## The pressure at which TaSbO5 (Cmcm) reaches a target lattice parameter a

The question here is which pressure sets the lattice parameter a of TaSbO5 (Cmcm) to 7.5193 Å, within 0.0090 Å, and we answer it with PBE calculations in VASP. Calculations are possible at 0, 1.5, 3, 4.5 and 6 GPa and at no intermediate or further settings.

At 4.5 GPa, the first run yields 7.3976 Å.

The value so far is too low. Since pressure usually shortens the lattice parameters, the next run moves to 1.5 GPa, which gives 7.4907 Å.

A straight line through the two latest results crosses the target near 0.6 GPa. We therefore calculate at 0 GPa, the nearest setting, and get 7.5244 Å.

This lies within the tolerance of the target, so the search ends.